The question here is at which share of As replaced by N the lattice parameter a of GaInAs2 (P-4m2) reaches 3.7570 Å, within 0.0400 Å. We answer it with calculations using PET-OMAD-S in UPET. Results can be looked up for the settings 0, 25, 50, 75 and 100 %, but not for any intermediate setting.

At 75 %, the first run gives 3.5549 Å.

That is too low, and one run alone does not show which way to go, so a second run is made at 25 %. It gives 3.9522 Å.

A linear estimate from the last two runs puts the target near 50 %. We use the closest available setting, 50 %, and get 3.7552 Å.

That is close enough to the target of 3.7570 Å, and the search ends after three runs.